# A screen of crystals of space group Amm2 that contain sulfur by effective hole mass

The target is an effective hole mass of 2.12 mₑ, within 0.07 mₑ. There are 10 crystals of space group Amm2 that contain sulfur to choose from. Candidates are calculated one by one, using PBE in VASP. The table below shows the minimum direct gap for each candidate. These values come from earlier calculations.

| candidate | minimum direct gap (eV) |
|---|---|
| In5PS4Cl2 | 1.07 |
| NaLaHf2S6 | 1.41 |
| Ag5PS4Cl2 | 1.62 |
| K5LiS6 | 1.74 |
| TiPbS3 | 1.07 |
| Na4SeS | 1.36 |
| TiPbSO2 | 1.54 |
| RbK5S6 | 1.76 |
| AlGaIn6S8 | 1.14 |
| CsHf2AlS5O | 1.41 |

Among crystals of space group Amm2 that contain sulfur, a larger minimum direct gap mostly goes with a larger effective hole mass. Earlier results show this. We use it to pick the next candidate. First comes TiPbS3. Its result is 0.73 mₑ. That is too low. So the next crystal should have a larger minimum direct gap. The choice is TiPbSO2, with a minimum direct gap of 1.54 eV. It gives 0.26 mₑ. Against the rule of thumb, TiPbSO2 moved the result away from the target. The minimum direct gap is not the only factor. The search continues. With the value too low, a larger minimum direct gap is sought, and RbK5S6 (1.76 eV) is selected. It returns 2.13 mₑ. That is close enough to 2.12 mₑ. So this crystal is the answer. It took three runs.